**Search over strain along [110] under uniaxial stress for a target volume per atom of Ni3Si (Cu3Au type)**

It is to be determined at which strain along [110] under uniaxial stress the volume per atom of Ni3Si (Cu3Au type) is 10.352 Å³, with a tolerance of 0.008 Å³. PBEsol calculations in SIESTA are used for this. For this question, results can be obtained at -2.4, -1.6, -0.8 and 0 % only.

A first run was made at 0 %, giving 10.442 Å³. It is known that stretching a crystal usually gives it more volume. As the current value is too high, -0.8 % is chosen for the next run, and a value of 10.407 Å³ is obtained. The linear estimate based on the last two runs is about -2.06 %. Since -2.4 % is the nearest available setting, it was chosen, giving 10.330 Å³. A straight line through the last two runs reaches the target at about -1.94 %. The nearest available setting, -1.6 %, was run next and gave 10.369 Å³. The search is concluded without a suitable setting being found. The target, 10.352 Å³, falls between the results for -2.4 % and -1.6 %, but both lie outside the tolerance. The best result is 10.369 Å³, obtained with -1.6 %, and the target would be reached at about -1.95 % by linear interpolation.

The runs reported so far are collected in the following table, in the order in which they were made.

| strain (%) | volume per atom (Å³) |
|---|---|
| 0 | 10.442 |
| -0.8 | 10.407 |
| -2.4 | 10.330 |
| -1.6 | 10.369 |